## Crystals of three elements: locating a crystal by its density

The aim is to find, among 11 crystals of three elements, one with a density of 5.25 g/cm³ (tolerance 0.20 g/cm³). Each candidate is calculated in turn with PET-MAD-S 1.6+D3(BJ) in UPET. The table lists the candidates and their mean atomic mass, which is known in advance.

| candidate | mean atomic mass (u) |
|---|---|
| MgZn3S4 (P3m1) | 44 |
| Mg2SO (P4/mmm) | 24 |
| LuTlO2 (R-3m) | 103 |
| Al2PN (P-6m2) | 25 |
| LuYO3 (R3c) | 62 |
| Zn3HgS4 (P3m1) | 66 |
| Mo2SeS3 (P2/m) | 61 |
| SiGe3O8 (P2/m) | 31 |
| Si2SnN4 (Imma) | 33 |
| Zr2Br3Cl5 (P1) | 60 |
| Ba3Sn2As4 (P2_1/c) | 105 |

For crystals of three elements, previous results show a trend: higher mean atomic mass, mostly higher density. The choice of candidates follows it. I started with Mg2SO. Result: 2.94 g/cm³. Below target, so the next candidate has a higher mean atomic mass: Zr2Br3Cl5 at 60 u. It gives 3.39 g/cm³. That is below target. Next is Zn3HgS4, with a higher mean atomic mass of 66 u. Result: 5.25 g/cm³. This crystal meets the target within the tolerance. Total: three runs.